Which biaxial strain in the (001) plane brings the mean nearest-neighbour distance of NaPN2 (I-42d) to 1.8755 Å, within 0.0020 Å? The answer is sought with PET-OMAD-S in UPET 0.3.1. Calculations are available only at the following settings: 0, +1.5, +3 and +4.5 %.

The first run, at 0 %, gives 1.8356 Å. So far the result is too low. It is known that stretching a crystal usually moves its atoms apart. The search therefore continues with +3 % and obtains 1.8617 Å. The last two runs, joined by a straight line, point to about +4.6 %. The run at +4.5 %, the nearest setting, gives 1.8758 Å. Here the result meets the tolerance, and the search ends.